**Screening crystals of space group I4_1/amd by volume per atom**

Among 11 crystals of space group I4_1/amd, we look for one whose volume per atom is 15.51 Å³, to within 1.00 Å³. Each candidate is calculated in turn with PBE, using VASP.

The table below gives the mean atomic mass of each candidate, which is known beforehand.

| candidate | mean atomic mass (u) |
|---|---|
| Br | 79.9 |
| Be | 9.0 |
| Sr | 87.6 |
| Y2P | 69.6 |
| BiTe2 | 154.7 |
| InTe2 | 123.3 |
| RuSi4 | 42.7 |
| Hf | 178.5 |
| In2P | 86.9 |
| Be2Au | 71.7 |
| SrNb | 90.3 |

Among crystals of space group I4_1/amd, a higher mean atomic mass has mostly gone together with a larger volume per atom in earlier results, and the search makes use of this.

The search starts with Be. Its volume per atom is 9.38 Å³.

The result lies below the target. We therefore turn to a crystal with a higher mean atomic mass, namely Y2P (69.6 u), and obtain 27.93 Å³.

A straight line through the last two points meets the target at a mean atomic mass of about 29.0 u. The nearest candidate left, RuSi4 with 42.7 u, gives 15.57 Å³.

With this, the crystal that matches the target of 15.51 Å³ has been found.